The ionisation energy of films that contain aluminium and the search for a match

Which of 11 films that contain aluminium comes to an ionisation energy of 6.819 eV, within 0.070 eV, is found by calculating the candidates one after another with HSE06 in VASP. These calculations start from structures that had already been relaxed, using PBEsol rather than the method applied here. Here is the band gap for each candidate, as found in earlier calculations.

```
candidate        crystal structure                   film  band gap (eV)
AlIn2SbAs2(010)               Imm2                  4.3 Å          1.683
ScAlN2(10-10)                 R-3m                  4.4 Å          1.091
AlAgS2(110)                  I-42d                  6.0 Å          2.764
YAl2InN4(11-20)                R3m                  7.8 Å          1.748
Al6AsP4N(100)                    –  8 Å, N at the surface          2.100
AlBP2(11-20)                   R3m                  5.3 Å          1.073
AlP(110)               zinc blende                 11.6 Å          1.934
AlGa2As3(11-20)               P3m1                 10.1 Å          1.365
NaAlO2(11-20)                 R-3m                  8.6 Å          4.520
Al5InP6(010)                    Cm                 11.7 Å          1.908
Al2In2PN3(010)                  Cm                  8.8 Å          1.905
```

In earlier results for films that contain aluminium, the band gap and the ionisation energy have mostly risen together, so that a larger band gap meant a higher ionisation energy. The search follows this trend.

First in line is AlGa2As3(11-20), with a result of 5.509 eV.

Since the value falls short, the search moves to AlAgS2(110), whose band gap of 2.764 eV is larger. It gives 6.798 eV.

The target of 6.819 eV has now been reached closely enough, and this crystal ends the search after two runs.